We search 10 crystals that contain silicon for one whose Debye temperature equals 287.66 K within 20.00 K. Each candidate in turn gets a calculation with PBEsol in the unnamed code. For every candidate, we already know the mean atomic mass, listed here:

```
candidate	mean atomic mass (u)
AlAgSiS4 (I-4)	41.6
HfNbSi (P3m1)	99.8
MoSiC2 (R3m)	37.0
Si2Sn (Cm)	58.3
NbWSi3Ge (P4mm)	72.3
NiPdSi2 (Pmm2)	55.3
Si2GeN4 (Pm)	26.4
TiNbSi4 (F222)	42.2
Mg2SiGeN4 (Pc)	25.7
HfSi2 (Immm)	78.2
```

To choose among the candidates, the search uses what earlier results show for crystals that contain silicon, namely that a higher mean atomic mass mostly comes with a lower Debye temperature. A first calculation for NbWSi3Ge yields 589.21 K. Since the value is too high, we choose HfNbSi, with a higher mean atomic mass of 99.8 u. The calculation gives 273.51 K. This value meets the target of 287.66 K, so the search has found its crystal.